For NbW2MoSi8 (P2/m), the question is which biaxial strain in the (010) plane gives a volume per atom of 13.548 Å³, to within 0.010 Å³. It is answered with LDA calculations in VASP 6.6.1. Calculations are restricted to -0.5, 0, +0.5 and +1 %, with no values in between.

The search starts at 0 %, which gives 13.464 Å³.

So far the value is too low. It is known that stretching a crystal usually gives it more volume. Accordingly, +0.5 % is tried next and gives 13.549 Å³.

That meets the target of 13.548 Å³ within the tolerance, and the search stops after two runs.

For exactly 13.548 Å³, interpolation between the runs gives a setting of about +0.494 %.